This section identifies a crystal among 9 crystals of space group C2/m that contain palladium whose bulk modulus equals 209.2 GPa within 5.0 GPa. Each candidate is calculated in turn with PET-OMAD-S in UPET.

The following table collects the formation energy of each candidate as obtained in earlier calculations.

<table>
<tr><th>candidate</th><th>formation energy (eV/atom)</th></tr>
<tr><td>BaSrPd4Sb4</td><td>-0.7860</td></tr>
<tr><td>BaSrPd4P4</td><td>-0.8466</td></tr>
<tr><td>In2PdPt</td><td>-0.3392</td></tr>
<tr><td>Cu3Au4PdSn4</td><td>-0.1818</td></tr>
<tr><td>Au3Pd2Ir</td><td>0.1139</td></tr>
<tr><td>Mg2PdPt</td><td>-0.5432</td></tr>
<tr><td>AgAuPd6Sn4</td><td>-0.4492</td></tr>
<tr><td>Pd2Pt3</td><td>-0.0409</td></tr>
<tr><td>BaZnPdAs2</td><td>-0.6905</td></tr>
</table>

We select candidates using earlier results for crystals of space group C2/m that contain palladium, in which a higher formation energy mostly accompanies a higher bulk modulus.

For BaZnPdAs2, the first candidate, the calculation gives 58.1 GPa.

This is too low, so we turn to a crystal with a higher formation energy: Pd2Pt3, with a formation energy of -0.0409 eV/atom, gives 241.4 GPa.

A straight line through the last two results puts the target at a formation energy of about -0.1550 eV/atom. Of the remaining candidates, Cu3Au4PdSn4 comes closest (-0.1818 eV/atom) and gives 107.8 GPa.

The results to date and the search rule narrow the formation energy of the wanted crystal to the range from -0.1818 eV/atom to -0.0409 eV/atom. No candidate that we have not yet tried falls within it, so the search stops after three runs. The closest value comes from Pd2Pt3, at 241.4 GPa.